To locate the biaxial strain in the (11-20) plane that brings the minimum direct gap of MgSe (wurtzite) to 2.070 eV (tolerance 0.020 eV), we carried out a series of PBEsol calculations with GPAW. Calculations are available only at the following settings: 0, +1.5, +3 and +4.5 %.

We began at 0 %, which yields 2.530 eV. A value above the target at the limiting setting restricted the search to the settings on the opposite side. Accordingly, +1.5 % was chosen for the second run, and it gave 2.459 eV.

Continuing in the same direction, the calculation at +4.5 % gives 2.063 eV. The result is within the tolerance, so no further runs were required.